# Searching crystals of space group P3m1 that contain sulfur for a given minimum optical phonon frequency

Out of 9 crystals of space group P3m1 that contain sulfur, we want the one with a minimum optical phonon frequency of 59.60 cm⁻¹, give or take 3.00 cm⁻¹. Each candidate gets its own LDA run in the unnamed plane-wave code.

First, the volume per atom of each candidate. These come from earlier calculations.

```
candidate    volume per atom (Å³)
Mg8Te2Se3S3                  25.5
Hg8Te2Se3S3                  27.9
Zn8Te2Se3S3                  21.7
Hg6TeSe3S2                   27.6
LiFeSeS                      17.1
HfSeS                        22.0
AlAgS2                       17.4
Zn6TeSe3S2                   21.4
Cd6TeSe3S2                   26.9
```

Earlier results for crystals of space group P3m1 that contain sulfur show a pattern. Those with a larger volume per atom mostly have a lower minimum optical phonon frequency. We use that to pick the next candidate.

Start with Hg8Te2Se3S3. It comes out at 11.36 cm⁻¹. Below target. Next is HfSeS, whose volume per atom is smaller, at 22.0 Å³. We get 108.33 cm⁻¹. Draw a straight line through the last two results. Target at a volume per atom of about 25.0 Å³. So we take Mg8Te2Se3S3, whose volume per atom is 25.5 Å³. That gives 20.73 cm⁻¹. So the search ends without a match. From what we have seen, and from the rule we used, the right crystal would have its volume per atom between 22.0 Å³ and 25.5 Å³. No remaining candidate has that. The closest was Mg8Te2Se3S3, with 20.73 cm⁻¹.